The task was to set the thickness of a film with (100) faces so that FeCo8 (I4/mmm) had a maximum atomic spin moment of 2.35 μB, within 0.01 μB. Calculations with PBEsol in VASP answered it. Runs were possible only at 3.7, 7.4, 11.1 and 14.8 Å.

The search began at 11.1 Å, which gave 2.52 μB. The value lay above the target. One run could not tell us which way to move. At 14.8 Å, we got 2.53 μB. We had gone the wrong way. We turned back and ran at 7.4 Å. It gave 2.44 μB. That moved toward the target, but too little. We went further, to 3.7 Å. It gave 2.35 μB. The target was 2.35 μB, and this result fell within the tolerance. The search ended.

For reference, every run is listed below in the order it was made.

| thickness (Å) | max. spin moment of an atom (μB) |
|---|---|
| 11.1 | 2.52 |
| 14.8 | 2.53 |
| 7.4 | 2.44 |
| 3.7 | 2.35 |